We want the biaxial strain in the (001) plane at which Al3GaO6 (Pm) has a density of 4.19 g/cm³, give or take 0.01 g/cm³. The runs below use PBEsol in VASP 6.6.1. You can't pick an arbitrary value here. Runs are possible only at 0, +0.8, +1.6 and +2.4 %.

At 0 % the result is 4.33 g/cm³. At this point the result is too high. The physics helps here: stretching a crystal usually lowers its density. So +1.6 % is the sensible next step, and it returns 4.24 g/cm³. Drawing a straight line through the last two points puts the target near +2.49 %. The closest setting I can use is +2.4 %, and it gives 4.19 g/cm³. That meets the target within the tolerance, and the search ends here.

For reference, here are all the runs described above, in the order they were made:

```
strain (%)  density (g/cm³)
0                      4.33
1.6                    4.24
2.4                    4.19
```